The aim was to find the share of Ag replaced by Pt at which the lattice parameter a of Al2AgAu (P-1) reached 7.0312 Å within 0.0400 Å. This was determined from PET-OMat-S calculations in UPET 0.3.1. The grid of settings comprised 0, 25, 50, 75 and 100 % only.

The search began at 25 %, where the value was 6.6258 Å. The result fell short of the target. With only one point available, the direction of change was unknown, and a further run at 50 % gave 6.9078 Å.

The target had not yet been reached, although the last step went the right way, so the next run was made at 100 %, with the result 7.1271 Å. According to a linear estimate based on the last two runs, the target lay at about 78 %. The next run was therefore made at 75 %, giving 7.0369 Å. The value was within the tolerance, and the search was complete after four runs.